At which biaxial strain in the (001) plane does the in-plane stress of Cu2HgGeS4 (I-42m) come to 1.3 GPa, within 0.2 GPa? This was answered with r2SCAN calculations in VASP. Runs were possible only at -2, -1, +1 and +2 %.

The first run, at −1 %, gave −0.9 GPa. The value so far was too low. Since more stretching needs more tensile stress, the next run used +1 %, which gave 0.8 GPa. A straight line through the two latest runs gave about +1.6 % for the target, so the next run was at +2 %, the closest available. It gave 1.6 GPa. No available setting satisfied the tolerance. The two neighbouring runs, +1 % and +2 %, enclosed 1.3 GPa between them. The nearer result belonged to +2 % (1.6 GPa), and linear interpolation indicated about +1.6 %.